Picking, from crystals that contain silicon, a crystal with a chosen band gap

Problem: which of 11 crystals that contain silicon has a band gap of 3.57 eV, within 0.20 eV? The band gap is calculated for one candidate at a time with mBJ in VASP. All geometries come from an earlier relaxation with PBE. The table gives the known mean atomic mass of the candidates.

\begin{tabular}{lrr}
\hline
candidate & structure & mean atomic mass (u) \\
\hline
Si3Ge4Sn & Amm2 & 62 \\
TiSiPb2O6 & P4/mmm & 59 \\
Si2SnS6 & C2 & 41 \\
SiGeO4 & P-3m1 & 27 \\
HfSi2O6 & C222 & 37 \\
ScInSi2O7 & C2 & 30 \\
Zr2SiGeO8 & I-4 & 34 \\
Si2SnO6 & C2/c & 30 \\
HfSi2SnO8 & I-4m2 & 40 \\
SiGeO4 & P2\_1 & 27 \\
SiGe & Pmm2 & 50 \\
\hline
\end{tabular}

Since earlier results for crystals that contain silicon show that a higher mean atomic mass mostly comes with a smaller band gap, the mean atomic mass serves as a guide. The first candidate is HfSi2SnO8, whose band gap comes out as 4.25 eV. To bring the result down, the search picks a crystal with a higher mean atomic mass: SiGe (50 u). It gives 1.21 eV. The last two results, joined by a straight line, point to a mean atomic mass of about 42 u. Nearest among those left is Si2SnS6 (41 u), which yields 2.16 eV. After three runs, the search stops. Given the results and the guiding rule, the wanted crystal should have a mean atomic mass between 40 u and 41 u, yet no candidate still untried lies in that range. Of all the crystals computed, HfSi2SnO8 came closest, with 4.25 eV.